The question is which of the 12 crystals of space group P3m1 reaches a minimum direct gap of 2.73 eV within 0.20 eV. Each candidate gets its own calculation with HISS in the unnamed code.

The candidates and their mean nearest-neighbour distances from earlier calculations are listed in the table.

```
candidate    mean nearest-neighbour distance (Å)
ZnCd3Se4                                  2.5709
HfCdN2                                    2.1692
Al6SbAs4P                                 2.4507
ZnCd3Te4                                  2.7583
Al2Ga4P3N3                                2.0490
MgHfN2                                    2.0684
In6SbAs4P                                 2.6218
Ga6SbAs4P                                 2.4402
SiC                                       1.8726
Al2Ga4As3P3                               2.3845
Al2Ga4Sb3P3                               2.4484
ZnS                                       2.3337
```

The candidates are crystals of space group P3m1. In earlier results for such crystals, a larger mean nearest-neighbour distance mostly went with a smaller minimum direct gap. This rule guides the search.

The first calculation, for Al2Ga4Sb3P3, gives 0.53 eV. This is below the target. A candidate with a smaller mean nearest-neighbour distance is needed, and MgHfN2 (2.0684 Å) is chosen. It gives 5.10 eV. The linear estimate from the last two results is a mean nearest-neighbour distance of about 2.2655 Å. Among the remaining candidates, ZnS is nearest, with 2.3337 Å. The result is 3.93 eV. That is too high. The next candidate has a larger mean nearest-neighbour distance. It is Ga6SbAs4P, at 2.4402 Å, and it gives 0.75 eV. A straight line through the last two results reaches the target at a mean nearest-neighbour distance near 2.3739 Å. The closest candidate still left is Al2Ga4As3P3 (2.3845 Å), which gives 2.23 eV. After five runs, the search stops here. The wanted crystal should have a mean nearest-neighbour distance from 2.3337 Å to 2.3845 Å. This follows from the results so far and the search rule. No remaining candidate lies in that window. The closest result was for Al2Ga4As3P3, with 2.23 eV.